Using PW91 in GPAW, we calculate the effective hole mass of 10 crystals that contain tellurium one at a time until one comes to 0.31 mₑ, within 0.02 mₑ. We took the crystal structures as relaxed beforehand with PBEsol. Before starting, we gather the band gaps of the candidates from earlier calculations, as shown in the table below.

```
candidate      structure  band gap (eV)
LiScTe2             R-3m            0.4
Al2CdTe2Se2           C2            1.6
Mg4TeSeS2             Pm            1.7
Ca3PbTe4           Pm-3m            1.3
Mg2Zn2TeSe3          R3m            0.5
MgTeH2O5            C2/c            2.5
MgCd7Te2Se2S4         Pm            0.4
Al2CdTe2Se2         Ama2            0.6
Mg3PbTe2Se2           Cm            1.7
Mg2Cd2TeSeS2          Pm            0.9
```

Among crystals that contain tellurium, a larger band gap has mostly gone together with a larger effective hole mass in earlier results. This helps us decide which candidate to try.

Mg4TeSeS2 goes first, with an effective hole mass of 0.53 mₑ. The result is above the target, so we pick a crystal with a smaller band gap. Ca3PbTe4, at 1.3 eV, gives 0.14 mₑ. From the last two results, a straight line reaches the target at a band gap of about 1.5 eV. We take Al2CdTe2Se2 (C2) (1.6 eV), the nearest remaining candidate, and get 0.33 mₑ. So this is the crystal in question, and no further candidates need to be checked.